The task is to find, among 11 crystals that contain silicon, one with a mean nearest-neighbour distance of 2.57 Å, within 0.04 Å. Candidates are calculated one by one with r2SCAN in the unnamed code.

Already known for all candidates is the mean atomic mass, listed here:

| candidate | mean atomic mass (u) |
|---|---|
| TiCo4Mo5Si6 (Amm2) | 58 |
| WMoSi3Ge (Amm2) | 73 |
| IrRuSi2 (P4/mmm) | 87 |
| Si3Sb4 (Fd-3m) | 82 |
| SiGeSn2O8 (I-4m2) | 39 |
| Sr2HfSiO6 (Fm-3m) | 48 |
| VCo2Si6 (P-3m1) | 37 |
| NbMoSi4 (C2/m) | 50 |
| Si2Sn2Se7S (P1) | 73 |
| HfSiO4 (P2_1) | 45 |
| ZnIn2SiO6 (P-6m2) | 42 |

For crystals that contain silicon, mean atomic mass and mean nearest-neighbour distance mostly rise together in earlier results. A higher mean atomic mass thus points to a larger mean nearest-neighbour distance. This rule is limited to crystals that contain silicon. The first candidate is Sr2HfSiO6. Its mean nearest-neighbour distance comes out at 2.02 Å. The result is below the target, so we pick a crystal with a higher mean atomic mass. This is WMoSi3Ge, with 73 u. It yields 2.60 Å. Its result lies within the tolerance of the target value, 2.57 Å. This crystal is the one sought.